Search among films with (11-20) faces that contain sulfur for a given ionisation energy

One candidate at a time, PBE calculations in GPAW are used to find which of 11 films with (11-20) faces that contain sulfur reaches an ionisation energy of 4.73 eV, to within 0.04 eV.

Values of band gap for the candidates are known from earlier calculations and are given in the following table.

| candidate | crystal structure | film | band gap (eV) |
|---|---|---|---|
| In2CS(11-20) | R3m | 11.5 Å | 0.312 |
| Mg2Zn8Se5S5(11-20) | – | 8 Å, Se at the surface | 2.433 |
| SnPb2SeS2(11-20) | P3m1 | 4.3 Å | 1.419 |
| Al2CS(11-20) | R3m | 8.6 Å | 0.624 |
| Li4SeS(11-20) | R-3m | 4.2 Å | 3.240 |
| Hg3TeSeS(11-20) | P3m1 | 6.7 Å | 0.771 |
| CdPbSeS(11-20) | R3m | 4.1 Å | 1.928 |
| Mg2ZnTe2S(11-20) | P3m1 | 6.5 Å | 2.065 |
| Y2Se2S(11-20) | P-6m2 | 8.8 Å | 0.793 |
| ZnHgTeS(11-20) | R3m | 4.3 Å | 1.678 |
| Zn3TeSeS(11-20) | P3m1 | 8.2 Å | 1.825 |

For films with (11-20) faces that contain sulfur, a larger band gap has mostly been found together with a higher ionisation energy in earlier results. The next candidate was selected on this basis.

For Mg2ZnTe2S(11-20), taken first, the ionisation energy is found to be 5.67 eV. Since the result is too high, Hg3TeSeS(11-20) follows, its band gap being smaller at 0.771 eV. It gives 5.33 eV. This is too high, so a crystal with a smaller band gap is taken next: In2CS(11-20), with 0.312 eV. It gives 4.75 eV. This crystal is the one sought, and the search ends here.